Using PBE+D3(BJ) in GPAW, we look for the strain along [1-100] under uniaxial stress that brings the transverse strain of Ga2TeSe (P-3m1) to -0.331 %, with a tolerance of 0.030 %. The available settings are limited to -1.5, -0.75, +0.75 and +1.5 %.

Our first try is at +0.75 %, which gives -0.169 %. Our current value is too high, and a crystal that is stretched in one direction usually shrinks across it. The search therefore moves to +1.5 %, which gives -0.337 %.

This is close enough to the target, and no further runs are needed. By interpolation between the runs, the setting for exactly -0.331 % is close to +1.473 %.